Question: which of 10 crystals that contain fluorine has a band gap of 8.2 eV, within 0.3 eV? The band gap is calculated for one candidate at a time with DD-RSH-CAM in VASP. Geometries come from an earlier relaxation with r2SCAN. The table gives the known mean atomic mass of each candidate.

```json
[
  {"candidate": "RbZnF3 (cubic perovskite)", "mean atomic mass (u)": 41.57},
  {"candidate": "KZnF3 (cubic perovskite)", "mean atomic mass (u)": 32.29},
  {"candidate": "La2HS2F (P-6m2)", "mean atomic mass (u)": 60.32},
  {"candidate": "ZnTlF3 (cubic perovskite)", "mean atomic mass (u)": 65.35},
  {"candidate": "CaCdF4 (P4/mmm)", "mean atomic mass (u)": 38.08},
  {"candidate": "CaF2 (fluorite)", "mean atomic mass (u)": 26.02},
  {"candidate": "La2HSeSF (P3m1)", "mean atomic mass (u)": 68.14},
  {"candidate": "CdF2 (fluorite)", "mean atomic mass (u)": 50.14},
  {"candidate": "La2HSe2F (P-6m2)", "mean atomic mass (u)": 75.96},
  {"candidate": "ZnAgF3 (cubic perovskite)", "mean atomic mass (u)": 46.05}
]
```

Earlier results for crystals that contain fluorine show that a higher mean atomic mass mostly goes with a smaller band gap. This guides the choice of the next candidate.

Run 1: La2HS2F. Result 3.3 eV. A lower mean atomic mass should raise the result. Candidate CaCdF4 (38.08 u) gives 9.8 eV. Straight-line estimate: mean atomic mass 43.55 u. Next: RbZnF3, at 41.57 u. Result 10.5 eV. Against the rule of thumb, RbZnF3 lands further from the target. The mean atomic mass alone does not decide the result. A higher mean atomic mass should lower the result. Candidate CdF2 (50.14 u) gives 8.2 eV. This crystal is the one sought. Search complete.